Calculations with PBEsol in Quantum ESPRESSO were used to find at which pressure the volume per atom of ZnAg2SnS4 (I-42m) came to 21.9 Å³, within 0.1 Å³. The calculations could be set up only at the following settings: 0, 1.5, 3, 4.5 and 6 GPa.

The starting point was 6 GPa, where the value came out as 20.6 Å³. The value so far was too low. Since pressure lowers the volume per atom, the next run used 4.5 GPa, which gave 20.9 Å³. The straight line through the two latest points met the target at about -0.5 GPa. At 0 GPa, the nearest available setting, the result was 22.2 Å³. A linear estimate from the last two runs put the target at about 1.0 GPa, so the next run was at 1.5 GPa, the closest setting available. It gave 21.7 Å³. No setting met the target. The target of 21.9 Å³ lay between the results for the neighbouring settings 0 GPa and 1.5 GPa, but neither result was within the tolerance. The closest was 1.5 GPa, with 21.7 Å³. A straight line between the two results reaches the target at about 0.9 GPa.